## Candidates from crystals of two elements for a required density

Aim: among 15 crystals of two elements, find one with a density of 11.61 g/cm³ (tolerance 0.60 g/cm³). Each candidate is calculated in turn with r2SCAN, using the unnamed code. Candidates with their known mean atomic mass:

| candidate | mean atomic mass (u) |
|---|---|
| GaSn (NiAs type) | 94 |
| WGe (WC type) | 128 |
| NbN (P-62m) | 53 |
| LaGe2 (I4_1/amd) | 95 |
| Si7C (R3) | 26 |
| SiN (Pnnm) | 21 |
| W4Mo (R-3m) | 166 |
| Ta2W3 (Fmmm) | 183 |
| AlSb (Cmcm) | 74 |
| ScGe (Cmcm) | 59 |
| NbB (Cmcm) | 52 |
| TaMo2 (CdI2 type) | 124 |
| BaSi2 (R-3m) | 64 |
| Pd8Mo (I4/mmm) | 105 |
| AlPd7 (Fm-3m) | 96 |

Past results for crystals of two elements: where the mean atomic mass is higher, the density is mostly higher too. Choosing candidates on that basis.

Started with TaMo2. Its density comes out at 12.66 g/cm³. That is above the target. Moved to a lower mean atomic mass with Pd8Mo, at 105 u. Result: 11.76 g/cm³. Match found: this is the crystal that was looked for. Search closed.